We search 13 crystals of space group Cm for one with a mean nearest-neighbour distance of 1.946 Å within 0.020 Å, calculating mean nearest-neighbour distance with PET-MAD-S 1.6 in UPET for one candidate at a time.

The following table lists the known mean atomic mass of each candidate.

<table>
<tr><th>candidate</th><th>mean atomic mass (u)</th></tr>
<tr><td>Ge2Pb2TeSe3</td><td>116</td></tr>
<tr><td>LuScTa2Se8</td><td>101</td></tr>
<tr><td>Ag2HgSiTeSe3</td><td>101</td></tr>
<tr><td>Si7GeSn4</td><td>62</td></tr>
<tr><td>Ge2TeS</td><td>76</td></tr>
<tr><td>MgCd2HgSe4</td><td>96</td></tr>
<tr><td>Al5GaAs6</td><td>55</td></tr>
<tr><td>Ga2InSb2As</td><td>95</td></tr>
<tr><td>Ge7SnC4</td><td>56</td></tr>
<tr><td>Zn4Te2SeS</td><td>78</td></tr>
<tr><td>InAlN2</td><td>42</td></tr>
<tr><td>Ta2Nb2N5</td><td>69</td></tr>
<tr><td>LuTa2AlSe8</td><td>100</td></tr>
</table>

Previous results for crystals of space group Cm establish a tendency for the mean nearest-neighbour distance to be larger where the mean atomic mass is higher. The search makes use of this.

For Ge2TeS, the first candidate, the calculated mean nearest-neighbour distance is 2.595 Å.

The next candidate, InAlN2, has a lower mean atomic mass of 42 u, chosen because the last result was too high. Its result is 1.958 Å.

This crystal is therefore identified as the one sought, and no further candidates are examined.